Runs with r2SCAN+D3(BJ) in VASP determine at which pressure the lattice parameter c of ScHO2 (Cmc2_1) comes to 4.027 Å, within 0.001 Å. Runs can be made at 0, 2, 4 and 6 GPa and at no other settings.

A first run at 0 GPa gives 4.033 Å. The current value is too high, and pressure usually shortens the lattice parameters. The search therefore moves to 4 GPa, which yields 4.021 Å. A linear estimate from the last two runs gives about 2.0 GPa. The closest setting available is 2 GPa, which yields 4.027 Å. This satisfies the target within tolerance, and the search ends.